The question is which of 11 crystals of the Cu3Au type has a density of 9.79 g/cm³, within 0.20 g/cm³. We calculate the density one candidate at a time with PBE in VASP 6.6.1.

Here is the known mean atomic mass for every candidate.

| candidate | mean atomic mass (u) |
|---|---|
| PdIr3 | 170.77 |
| TiRh3 | 89.15 |
| La3Ga | 121.61 |
| VPd3 | 92.55 |
| NiRh3 | 91.86 |
| Cu3As | 66.39 |
| Co3Au | 93.44 |
| Ni3Pd | 70.62 |
| Mg3Sc | 29.47 |
| GdTl3 | 192.60 |
| CoAg3 | 95.64 |

Among crystals of the Cu3Au type, those with a higher mean atomic mass mostly have a higher density as well, judging by earlier results. That shapes which candidate we try.

We start with GdTl3. Its density is 11.52 g/cm³.

Too high. Next is PdIr3, whose mean atomic mass is lower at 170.77 u, and it gives 19.33 g/cm³.

That went the wrong way. PdIr3 does not follow the rule of thumb, which tells us mean atomic mass is not all that counts. On with the search. Since the value is too high, we try Cu3As, which has a lower mean atomic mass of 66.39 u. Result: 8.33 g/cm³.

From the last two runs, a linear estimate suggests a mean atomic mass near 80.24 u. TiRh3 is closest among the rest at 89.15 u, and it comes out at 10.40 g/cm³.

Since the value is too high, we try Ni3Pd, which has a lower mean atomic mass of 70.62 u. Result: 9.69 g/cm³.

That matches the target of 9.79 g/cm³, and the search ends with this crystal.